Locating a wanted mean nearest-neighbour distance among crystals that contain palladium

This entry identifies which of 9 crystals that contain palladium has a mean nearest-neighbour distance of 2.642 Å, within 0.010 Å. It calculates the mean nearest-neighbour distance for one candidate at a time with PBE in SIESTA.

Below, the table shows the mean atomic mass of each candidate, available beforehand.

| candidate | structure | mean atomic mass (u) |
|---|---|---|
| NiPdGe2 | Pmc2_1 | 77.6 |
| AuPd5Sn2 | Amm2 | 120.8 |
| Fe3Pd | Cu3Au type | 68.5 |
| Pd4Si3Ge | Cmc2_1 | 72.8 |
| CoPd | R-3m | 82.7 |
| CaPdH3 | cubic perovskite | 29.9 |
| Ti3CoPd2Ge3 | Amm2 | 70.4 |
| TiFePdSi2 | I-4m2 | 53.3 |
| AgPd2Sn | P-6m2 | 109.9 |

In earlier results for crystals that contain palladium, the mean nearest-neighbour distance is mostly larger when the mean atomic mass is higher. The candidates are chosen with this in mind.

Starting with Ti3CoPd2Ge3, the search obtains 2.506 Å. That is too low, so the next candidate has a higher mean atomic mass: CoPd, with a mean atomic mass of 82.7 u. It gives 2.652 Å. This crystal meets the target of 2.642 Å, so no further candidate follows.